The task is to find the biaxial strain in the (0001) plane that puts the density of AlCuO2 (R-3m) at 4.97 g/cm³, with a tolerance of 0.01 g/cm³. We calculate with WC, using SIESTA 5.4.2. The available settings are -1.6, -0.8, 0, +0.8 and +1.6 %. There are no runs at any other setting.

At 0 %, the result is 5.10 g/cm³. We know that stretching a crystal usually lowers its density. With the current value too high, that points to +1.6 %, and the run there gives 4.97 g/cm³. That is within the tolerance, so the search stops here.